### Searching among crystals that contain iodine for a crystal with a chosen formation energy

Among 13 crystals that contain iodine, one with a formation energy of -0.477 eV/atom within 0.050 eV/atom is sought. The calculations use PBEsol in GPAW 26.7.0, one candidate at a time.

Each candidate's volume per atom, taken from earlier calculations, appears in the following table.

```
candidate    structure  volume per atom (Å³)
Cs2AuBiI6       P4/mmm                42.922
Cs2NaI3          P-3m1                47.157
LaTi2S4I        P4/mmm                25.617
Tl2SnPbIBr5       Pmmm                39.364
Cs2IBr            Pmma                42.270
RbAg3IBrCl2     P4/mmm                26.951
CsGeI3             R3m                40.008
K2SI3Br3           R3m                33.505
AgAuI2             R3m                33.405
Tl3I2Br         P4/mmm                33.429
Cu2IF             P3m1                18.648
Rb2Au2IBr5          P1                33.542
NaBiPI             R3m                28.692
```

For crystals that contain iodine, earlier results indicate that formation energy mostly falls where volume per atom is larger. The search uses this to pick candidates.

The first candidate is Cs2AuBiI6, with a formation energy of -0.955 eV/atom. Too low. Next is Rb2Au2IBr5, whose volume per atom of 33.542 Å³ is smaller, with a result of -0.958 eV/atom. Contrary to the rule of thumb, the value for Rb2Au2IBr5 lies further off, so volume per atom does not settle everything. The search goes on from here. Since the result is too low, LaTi2S4I is chosen next for its smaller volume per atom of 25.617 Å³, and it gives -1.447 eV/atom. Against the rule of thumb, LaTi2S4I lands further from the target, which shows that volume per atom alone does not decide. The search continues. Since the result is too low, Cu2IF is chosen next for its smaller volume per atom of 18.648 Å³, and it gives -0.443 eV/atom. The search is complete after four runs, since this crystal meets the target.